**Setting the share of As replaced by Bi to match a wanted mean nearest-neighbour distance for LiMgAs (half-Heusler)**

Goal of this workflow: a mean nearest-neighbour distance of 2.7961 Å (within 0.0100 Å) for LiMgAs (half-Heusler), reached by adjusting the share of As replaced by Bi. Each run is a PBEsol calculation in VASP 6.6.1. You can choose from 0, 25, 50, 75 and 100 %. Other settings cannot be run.

At 0 %, the first calculation comes out at 2.6644 Å.

With the first run at the end of the range already too low, every remaining candidate lies on one side. The workflow picks 50 % and obtains 2.7494 Å.

Drawing a straight line through the last two points puts the target near 77 %. We run at 75 %, the closest setting we can use, and get 2.7910 Å.

This is within the tolerance of the target, so the search stops here.